# The mean nearest-neighbour distance across crystals of space group Imm2 and how to locate a target value

Using GPAW 26.7.0 with LDA, we calculate the mean nearest-neighbour distance of one candidate at a time until one of the 10 crystals of space group Imm2 comes within 0.03 Å of 2.62 Å. We do know one thing in advance: the mean atomic mass of each candidate, listed below.

| candidate | mean atomic mass (u) |
|---|---|
| MgZn2Se3 | 65 |
| Si3Ge3N8 | 30 |
| GaIn2AsP2 | 73 |
| MgZn2S3 | 42 |
| Si2Ge2SnC | 55 |
| In3SbAsP | 95 |
| AlIn2Sb2As | 96 |
| SiGe2SnO8 | 35 |
| Zn2CdS3 | 57 |
| Nb2AsP | 73 |

Earlier results for crystals of space group Imm2 show that those with a higher mean atomic mass mostly have a larger mean nearest-neighbour distance. We use this to guide the choice.

For Si2Ge2SnC, our first candidate, the calculation gives 2.10 Å.

That is too low, so we turn to a crystal with a higher mean atomic mass: In3SbAsP, with 95 u. It gives 2.61 Å.

So this crystal fits the target within the tolerance, and we stop here.